The target is a surface energy of 0.507 J/m², within 0.100 J/m². The candidates are 13 films with (11-20) faces. One candidate at a time is calculated with PBEsol in the unnamed code.

The mean nearest-neighbour distance of every candidate is known from earlier calculations. It is listed below.

| candidate | crystal structure | film | mean nearest-neighbour distance (Å) |
|---|---|---|---|
| Al5SbAs3P(11-20) | R3m | 4.0 Å | 2.3955 |
| SiC(11-20) | R-3m | 13.9 Å | 1.7077 |
| GaInP2(11-20) | R-3m | 7.5 Å | 2.4543 |
| Al2O3(11-20) | R3m | 4.5 Å | 1.7709 |
| Co3Ni2Ru(11-20) | P3m1 | 3.8 Å | 2.3230 |
| HfTaNbC3(11-20) | P3m1 | 4.8 Å | 2.1624 |
| Zn5Te3S2(11-20) | R3m | 4.1 Å | 2.3717 |
| CaFeSO(11-20) | P6_3mc | 7.5 Å | 2.0053 |
| ScTaC2(11-20) | R-3m | 6.3 Å | 2.0904 |
| MgGeN2(11-20) | P3m1 | 12.8 Å | 1.8600 |
| Hg(11-20) | hcp | 6.5 Å | 3.0403 |
| KBiS2(11-20) | R-3m | 6.1 Å | 2.8426 |
| Mg2Zn3S5(11-20) | R3m | 7.7 Å | 2.3017 |

The choice of candidate follows a rule for films with (11-20) faces. In earlier results, a larger mean nearest-neighbour distance mostly came with a lower surface energy.

The calculation for ScTaC2(11-20) comes first. Its surface energy is 3.301 J/m². This is above the target. The next candidate should have a larger mean nearest-neighbour distance. The choice is KBiS2(11-20) (2.8426 Å), which gives 0.582 J/m². With this result the search is complete after two runs. This crystal is the answer.